## Searching among crystals of space group P3m1 that contain carbon for a given formation energy

This search looked for a crystal among 10 crystals of space group P3m1 that contain carbon with a formation energy of 0.490 eV/atom, within 0.050 eV/atom. The formation energy was computed one candidate at a time, with PBEsol in GPAW 26.7.0. The following table gives the volume per atom of the candidates, which had been calculated earlier.

| candidate | volume per atom (Å³) |
|---|---|
| TiTa3Al2C2 | 14.00 |
| Sn2PbC3 | 16.60 |
| TaMoAsC | 13.36 |
| Si5Ge3C4 | 14.18 |
| Si5Ge4Sn3C4 | 17.58 |
| Ti2CN | 9.69 |
| Si2Ge5C | 19.41 |
| Si3Ge3C2 | 15.16 |
| Zr5Ge3PbC3 | 20.01 |
| GeSnC | 17.97 |

Since earlier results for crystals of space group P3m1 that contain carbon mostly paired a larger volume per atom with a higher formation energy, this was used to decide which candidate to try.

I started with GeSnC, which gave 0.624 eV/atom. Since the result was above the target, I moved to a smaller volume per atom and took Si5Ge4Sn3C4 (17.58 Å³). This gave 0.497 eV/atom. This matched the target of 0.490 eV/atom, and the search was stopped.